Worked exercise: from a list of 13 crystals of space group P3m1, identify one with a band gap of 0.471 eV, give or take 0.070 eV. The calculations use PBEsol+D3(BJ) in GPAW 26.7.0 and are done one by one. For every candidate the mean atomic mass is known beforehand, as listed here.

| candidate | mean atomic mass (u) |
|---|---|
| GeC | 42.32 |
| Zn3BeSe4 | 65.13 |
| GaInP2 | 61.62 |
| B3AsP2 | 28.22 |
| SiC | 20.05 |
| GaInN2 | 53.14 |
| Hg4TeSe3 | 145.86 |
| SnC | 65.36 |
| Zn3HgSe4 | 89.08 |
| AlGa2Sb3 | 88.62 |
| ZnCdHgSe3 | 102.55 |
| AlGaSbAs | 73.35 |
| Al3Sb2As | 66.56 |

Previous results for crystals of space group P3m1 suggest that a higher mean atomic mass generally accompanies a smaller band gap. The choice of candidate is guided by this.

Starting with SiC, the calculation gives 1.622 eV. To bring the value down, we move to AlGaSbAs, whose mean atomic mass of 73.35 u is higher. Its result is 0.369 eV. Drawing a straight line through the two most recent results, we expect the target near a mean atomic mass of 69.01 u. The closest remaining candidate is Al3Sb2As, at 66.56 u, which yields 0.526 eV. This crystal is therefore the one we wanted, found after three runs.